At what biaxial strain in the (0001) plane does the mean nearest-neighbour distance of Ti2AlCuO6 (R3) reach 1.900 Å, within 0.002 Å? Calculations with rigid-ion Morse in LAMMPS are used to answer this. Runs can be performed only at -1.2, 0, +1.2 and +2.4 %.

At 0 %, the starting point, the result is 1.888 Å. The last value was too low, and stretching a crystal usually moves its atoms apart. Accordingly, +1.2 % is tried next and yields 1.899 Å. The result meets the target within the tolerance, and the search stops here, after two runs.